Among 14 crystals of space group I-42d, a crystal with a band gap of 2.321 eV ± 0.090 eV is sought. Candidates are calculated one by one with vdW-DF-cx in SIESTA.

Table: mean nearest-neighbour distance of the candidates, from earlier calculations.

<table>
<tr><th>candidate</th><th>mean nearest-neighbour distance (Å)</th></tr>
<tr><td>GeS2</td><td>2.272</td></tr>
<tr><td>MgGeP2</td><td>2.416</td></tr>
<tr><td>AlAgS2</td><td>2.348</td></tr>
<tr><td>CuBSe2</td><td>2.181</td></tr>
<tr><td>Ge2SiN4</td><td>1.788</td></tr>
<tr><td>CdSiAs2</td><td>2.458</td></tr>
<tr><td>SiSn3</td><td>2.862</td></tr>
<tr><td>Si3Sn</td><td>2.582</td></tr>
<tr><td>ZnSnP2</td><td>2.431</td></tr>
<tr><td>AlAgSe2</td><td>2.479</td></tr>
<tr><td>Mg2TeSe</td><td>2.657</td></tr>
<tr><td>AlCuS2</td><td>2.290</td></tr>
<tr><td>CdGeP2</td><td>2.419</td></tr>
<tr><td>SiSnAs2</td><td>2.532</td></tr>
</table>

The selection uses a trend seen in earlier results for crystals of space group I-42d: a larger mean nearest-neighbour distance mostly comes with a smaller band gap.

The search begins with SiSn3, for which the calculated band gap is 0.000 eV. The result is too low. CuBSe2, with a smaller mean nearest-neighbour distance of 2.181 Å, follows and gives 1.704 eV. Too low. Moving to a smaller mean nearest-neighbour distance, Ge2SiN4 (1.788 Å) is calculated next and gives 2.348 eV. This crystal satisfies the tolerance for the target value 2.321 eV, which ends the search after three runs.